# Finding a crystal of the required ionisation energy among films with (10-10) faces that contain sulfur

Runs with PBE in GPAW are made on 10 films with (10-10) faces that contain sulfur, one candidate at a time, to find one with an ionisation energy of 4.764 eV to within 0.070 eV.

The table below gives the band gap of every candidate, taken from earlier calculations.

```
candidate             crystal structure                    film  band gap (eV)
AlInS3(10-10)                       R-3                   3.7 Å           1.92
NaS(10-10)                        P-62m                  17.7 Å           0.32
Zn2SeS(10-10)                    P6_3mc                   3.4 Å           2.23
ZnPbSeS(10-10)                   P6_3mc                   6.8 Å           2.03
Mg2Zn3SnSe3S3(10-10)               P31m                  12.1 Å           1.53
Zn3Te2S(10-10)                        –  11 Å, S at the surface           1.25
NaNbS2(10-10)                  P6_3/mmc                   5.9 Å           0.21
MgS(10-10)                       P6_3mc                   3.5 Å           1.15
Mg3Cd3Te2SeS3(10-10)               P31m                  19.5 Å           1.50
ZnS(10-10)                     wurtzite                  16.7 Å           2.14
```

For films with (10-10) faces that contain sulfur, earlier data show a higher ionisation energy mostly accompanying a larger band gap. That trend informs which candidate comes next.

First up is ZnPbSeS(10-10), which gives 5.399 eV.

As the result is above the target, the next candidate should have a smaller band gap. Mg3Cd3Te2SeS3(10-10), at 1.50 eV, comes out at 5.869 eV.

Mg3Cd3Te2SeS3(10-10) went the wrong way, contrary to the rule of thumb. Clearly band gap does not settle the matter on its own, and we carry on. Since that is too high, NaS(10-10) is run next for its smaller band gap (0.32 eV). It gives 3.772 eV.

That is too low, so a crystal with a larger band gap is next: MgS(10-10), whose band gap is 1.15 eV. It gives 4.733 eV.

That matches the target of 4.764 eV. Search closed after four runs.